**Which of the films that contain sulfur has the wanted electron affinity**

Search among 11 films that contain sulfur for one with an electron affinity of 3.2 eV, with a tolerance of 0.1 eV. The electron affinity of each candidate is calculated in turn, with PBEsol in GPAW 26.7.0. Previous calculations give these band gaps for the candidates.

```
candidate         crystal structure    film  band gap (eV)
Ge5Te3S2(010)                    Cm   4.0 Å           1.35
AgAuS(100)                     Cmcm   8.9 Å           1.05
BaSeS3(100)                  P2_1/m  21.7 Å           0.98
MgZn2CdS4(11-20)               P3m1   3.9 Å           2.89
SnPbSeS(11-20)                  R3m  12.6 Å           1.13
RbLiS(100)                   P4/nmm   6.5 Å           2.02
Ge2SnS3(11-20)                 P3m1   3.8 Å           1.11
Ge4Te2SeS(010)                   Cm   8.0 Å           0.59
MgS(11-20)                 wurtzite  18.1 Å           3.35
Zn2SeS(11-20)                  P3m1   7.8 Å           2.42
CdHgS2(11-20)                  P3m1   4.2 Å           1.88
```

For films that contain sulfur, past results show a larger band gap usually together with a smaller electron affinity. Candidates are picked accordingly.

1. The search starts with BaSeS3(100), whose electron affinity comes out at 3.8 eV.
2. The result lies above the target, so the search moves to a larger band gap. CdHgS2(11-20), at 1.88 eV, gives 4.0 eV.
3. Against expectation, CdHgS2(11-20) lands further from the target. Clearly band gap is not the only factor, and the search continues. With the value too high, MgS(11-20) comes next for its larger band gap of 3.35 eV, and it gives 3.2 eV.

Close enough to 3.2 eV. This crystal is the one, found after three runs.